### Controlling the volume per atom of YScInN3 (P-3m1) with the biaxial strain in the (0001) plane

Runs with PET-OMAD-S in UPET 0.3.1 were used to locate the biaxial strain in the (0001) plane at which the volume per atom of YScInN3 (P-3m1) equals 13.211 Å³ to within 0.030 Å³. Only 0, +1, +2 and +3 % are available as settings for the runs.

A first calculation at 0 % returns 12.653 Å³. So far the value is too low. The next setting follows from the fact that stretching a crystal usually gives it more volume, which points to +2 %. Its result is 13.017 Å³.

A straight line through the last two runs reaches the target at about +3.1 %. The nearest available setting is +3 %, which gives 13.196 Å³. That meets the target within the tolerance, and the search ends there.